## Worked exercise: setting the lattice parameter b of Bi2TeSe2 (R-3m) through the share of Se replaced by S

Using rVV10 in the unnamed code, we searched for the share of Se replaced by S at which the lattice parameter b of Bi2TeSe2 (R-3m) equalled 4.263 Å within 0.005 Å. Runs could be carried out only at 0, 25, 50, 75 and 100 %, so the search was restricted to these settings.

At 100 %, the first calculation gave 4.237 Å.

With the first run at the end of the available range and its result too low, every remaining candidate lay on one side. We took 75 % next and obtained 4.260 Å. This was within the tolerance of the target, and the search ended after two runs.